This search looks for the share of S replaced by Se that brings the lattice parameter a of Na3BS3 (C2/c) to 11.9100 Å within 0.0300 Å. All runs use PBEsol in VASP 6.6.1. Only the settings 0, 33.3, 66.7, 83.3 and 100 % were available for the runs.

The search begins at 83.3 %, with a result of 12.1750 Å. The result lies above the target. To find out which way to move, the next run is made at 100 %, which gives 12.2133 Å. Reversing direction, the next run is made at 33.3 % and gives 11.9082 Å. Here the target of 11.9100 Å is met within the tolerance, after three runs in total.